# A crystal with the target maximum atomic spin moment among crystals of space group R-3m that contain nickel

Among 9 crystals of space group R-3m that contain nickel, I searched for one whose maximum atomic spin moment equals 2.80 μB to within 0.08 μB, using WC calculations in SIESTA, one candidate at a time.

Earlier calculations provide the density of states near the Fermi level for each candidate, as listed in the following table.

| candidate | DOS within 0.2 eV of the Fermi level (states/eV per atom) |
|---|---|
| MnFeCo3Ni3 | 1.12 |
| NiPd | 1.59 |
| NiCuO2 | 0.53 |
| Fe3Ni2 | 1.12 |
| NiCu2Ag | 0.54 |
| FeNi | 0.84 |
| NiAuO2 | 0.52 |
| NiAgO2 | 0.56 |
| CoNi | 1.08 |

In earlier results for crystals of space group R-3m that contain nickel, the ones whose density of states near the Fermi level is higher mostly have a maximum atomic spin moment that is larger. This trend, which I apply only within crystals of space group R-3m that contain nickel, guided the choice.

For the first candidate, NiAgO2, the calculation gives 0.65 μB.

The value is below the target. Moving to a higher density of states near the Fermi level, I calculated MnFeCo3Ni3, whose density of states near the Fermi level is 1.12 states/eV per atom, and found 2.82 μB.

That is within the tolerance of the target, and I stopped the search at this crystal.